The surface energy of films that contain cadmium: a search for a given value

Which of 10 films that contain cadmium has a surface energy of 0.500 J/m², within 0.020 J/m², is examined here with SevenNet-0 in SevenNet, the surface energy being calculated for one candidate at a time. For each candidate, the mean nearest-neighbour distance obtained in earlier calculations is given in the table below.

| candidate | crystal structure | film | mean nearest-neighbour distance (Å) |
|---|---|---|---|
| CdO(001) | rock salt | 16.5 Å | 2.3794 |
| Mg2Cd3Te5(11-20) | R3m | 6.9 Å | 2.7858 |
| NaLaCd4P4(100) | P2/m | 21.0 Å | 2.6771 |
| MgCd2S3(11-20) | P3m1 | 4.1 Å | 2.4362 |
| Zn2Cd2SeS3(11-20) | R3m | 8.0 Å | 2.3996 |
| MgZnCdO3(11-20) | P3m1 | 7.9 Å | 1.9882 |
| CdHg(11-20) | R-3m | 10.6 Å | 3.0383 |
| CdAg(110) | CsCl type | 11.7 Å | 2.9320 |
| CdTe(10-10) | wurtzite | 8.1 Å | 2.7895 |
| MgCdSe2(11-20) | R-3m | 3.9 Å | 2.5707 |

Among films that contain cadmium, a larger mean nearest-neighbour distance has been found in earlier results to go mostly with a lower surface energy, and the selection was guided accordingly. The search is begun with CdHg(11-20), giving 0.205 J/m². The result lies below the target. Accordingly, Mg2Cd3Te5(11-20), whose mean nearest-neighbour distance of 2.7858 Å is smaller, is calculated next and gives 0.243 J/m². The value is too low, and MgCdSe2(11-20), having a smaller mean nearest-neighbour distance of 2.5707 Å, is therefore examined. It gives 0.294 J/m². To raise the result, a crystal with a smaller mean nearest-neighbour distance is selected: CdO(001) (2.3794 Å). Its calculation yields 0.513 J/m². This crystal is therefore the one that was sought, and the search was concluded after four runs.